At which pressure does the volume per atom of LiAgSb2F12 (R-3m) reach 15.79 Å³, within 0.10 Å³? I answer this with PET-MAD-S 1.6 calculations in UPET. You can choose among 0, 2.5, 5, 7.5 and 10 GPa, since these are the settings at which runs can be done.

My first run, at 2.5 GPa, gives 16.11 Å³.

The current result is too high. I use the fact that pressure lowers the volume per atom to choose the side, and run 5 GPa. The result is 15.40 Å³.

No setting reaches the target within the tolerance. The neighbouring settings 2.5 GPa and 5 GPa give results on either side of 15.79 Å³, but neither is close enough. The closest is 2.5 GPa, with 16.11 Å³. A straight line between the two results reaches 15.79 Å³ at about 3.6 GPa.